## Crystals of space group Cm that contain selenium: locating a crystal with a chosen minimum direct gap

This search covers 9 crystals of space group Cm that contain selenium. We seek a minimum direct gap of 1.05 eV within 0.05 eV. Each candidate is calculated in turn with PBEsol in GPAW with local orbitals.

We already know the mean atomic mass of all candidates. The table shows it.

```
candidate     mean atomic mass (u)
Cd5SeS4                       76.9
Na2HgSiTeSe3                  79.9
Sn4Se3S5                      72.7
Pb4Te2SeS                    149.4
Mg5SeS4                       32.9
Zn4Te2SeS                     78.5
Cd4Te2SeS                    102.0
Li2HgSiTeSe3                  75.9
Zn5SeS4                       53.4
```

This trend holds for crystals of space group Cm that contain selenium in earlier results: a higher mean atomic mass mostly means a smaller minimum direct gap. It guides the next choice.

For Zn4Te2SeS, the first candidate, the minimum direct gap is 0.88 eV.

Since this is too low, a crystal with a lower mean atomic mass is taken next: Li2HgSiTeSe3, with a mean atomic mass of 75.9 u, which gives 1.07 eV.

The tolerance is met. The search is complete after two runs.